The goal is a volume per atom of 29.97 Å³ for Bi2Sb2Te3Se3 (C2/m), within 0.01 Å³. We vary the strain along [100] under uniaxial stress and calculate each setting with SevenNet-l3i5+D3(BJ) in SevenNet. Only -3, -2, -1 and 0 % are available as settings for the runs.

We begin with -2 %, which gives 29.85 Å³.

With the value too low, we turn to -1 %, because stretching a crystal usually gives it more volume. This run gives 29.93 Å³.

Since the last step helps but is too small, we go on to 0 % and obtain 29.99 Å³.

Our runs at -1 % and 0 % enclose 29.97 Å³, but both miss it by more than the tolerance, and no setting lies between them. We therefore report 0 % as the closest, with 29.99 Å³. A linear estimate places 29.97 Å³ at about -0.3 %.

The table gives the full list of runs in the order in which they were made.

```
strain (%)  volume per atom (Å³)
-2                         29.85
-1                         29.93
0                          29.99
```